## Using the biaxial strain in the (010) plane to bring the density of TiVGa5 (Pmc2_1) to a wanted value

Using UPET and PET-OMAD-S, we search for the biaxial strain in the (010) plane at which TiVGa5 (Pmc2_1) reaches a density of 6.786 g/cm³ within 0.010 g/cm³. Calculations are available only at the following settings: -1, 0, +1 and +2 %.

A first calculation at 0 % returns 6.880 g/cm³. Physics tells us that stretching a crystal usually lowers its density. With the current value too high, the search moves to +2 %, which gives 6.692 g/cm³. Next, a straight line through the two latest points suggests about +1.0 %. The nearest available choice, +1 %, yields 6.787 g/cm³. This is within the tolerance, so the search ends.